### Target mean nearest-neighbour distance: a search through crystals of four elements

This search covers 14 crystals of four elements. It looks for a mean nearest-neighbour distance of 2.467 Å, within 0.020 Å. Each run is an r2SCAN+D3(BJ)-ATM calculation in the unnamed plane-wave code for a single candidate.

The following table gives each candidate with its mean atomic mass, known beforehand.

| candidate | structure | mean atomic mass (u) |
|---|---|---|
| Ga4SbAsP2 | I-4 | 67.19 |
| Al2InP2N | P3m1 | 40.79 |
| TaWMo2P4 | Pmm2 | 85.07 |
| Ba2ZrHfO6 | P4/mmm | 64.04 |
| AlGaCu2S4 | I-42m | 44.00 |
| Zn2SiGeP4 | I-4 | 44.42 |
| Ga4SbAs2P | Amm2 | 72.68 |
| Sr2ZnAsP | Cmc2_1 | 69.30 |
| Sr2HfSnO6 | Fm-3m | 56.84 |
| In2CuSnO6 | P-6m2 | 50.79 |
| AlInAsP | Pmm2 | 61.92 |
| Ba2TiSnO6 | Amm2 | 53.72 |
| CuHClF | R3m | 29.75 |
| Al2Ga2InN5 | Imm2 | 37.83 |

Earlier results cover crystals of four elements. Within this group, the mean nearest-neighbour distance is mostly larger when the mean atomic mass is higher. This trend guides the next choice.

Ba2ZrHfO6 is calculated first. It gives 2.261 Å. The result falls short. The search moves to a higher mean atomic mass. The candidate is Ga4SbAs2P, at 72.68 u. The result is 2.426 Å. Too low. The next pick is TaWMo2P4, whose mean atomic mass is higher, at 85.07 u. It gives 2.456 Å. The condition is fulfilled by this crystal. No further candidates are examined.